This part records a search among 12 films that contain silicon for a minimum direct gap of 2.6 eV, within 0.1 eV. Each candidate was calculated on its own with LDA in the unnamed code.

Each candidate's mean nearest-neighbour distance is known from earlier calculations and is given in the following table.

```
candidate           crystal structure    film  mean nearest-neighbour distance (Å)
SiS2(110)                       I-42d   9.5 Å                               2.0741
ZrSi3O8(010)                     Cmmm   9.4 Å                               1.7600
Si4Ge3C(010)                       Cm   3.7 Å                               2.0624
Si3GeSnC3(11-20)                 P3m1   6.7 Å                               1.9181
Si2Ge3C(100)                     Imm2   3.6 Å                               1.9860
SiGe2C(11-20)                     R3m   3.5 Å                               1.9393
Si3Ge3Sn2C2(11-20)                R3m   3.7 Å                               2.0935
SiO2(001)                      rutile   9.4 Å                               1.7049
SiGeN2O(100)                     P2_1  14.3 Å                               1.6747
Li2SiO3(110)                   Cmc2_1   4.6 Å                               1.6555
MgSiO3(11-20)                     R-3   7.1 Å                               1.7536
SiSn2C(11-20)                     R3m   3.8 Å                               2.0419
```

In my earlier results for films that contain silicon, those with a larger mean nearest-neighbour distance mostly have a smaller minimum direct gap. I used this to guide the choice, but only within films that contain silicon. The first candidate was ZrSi3O8(010). Its minimum direct gap came out as 2.2 eV. That is too low, so I moved to a crystal with a smaller mean nearest-neighbour distance: SiO2(001), at 1.7049 Å. It gave 2.6 eV. The value is close enough to 2.6 eV, so this crystal is the one I wanted, found after two runs.